For Mg2PBr (R3m), the thickness of a film with (11-20) faces is sought at which the mean nearest-neighbour distance equals 2.4871 Å within 0.0020 Å. All runs use PBE in VASP. The data cover the settings 4.2, 8.5, 12.7 and 16.9 Å and no others.

Starting at 8.5 Å yields 2.4792 Å. Since one run cannot show the direction, a second is made at 16.9 Å after this low value. It returns 2.4866 Å. That result meets the target of 2.4871 Å within the tolerance, so no further runs are needed.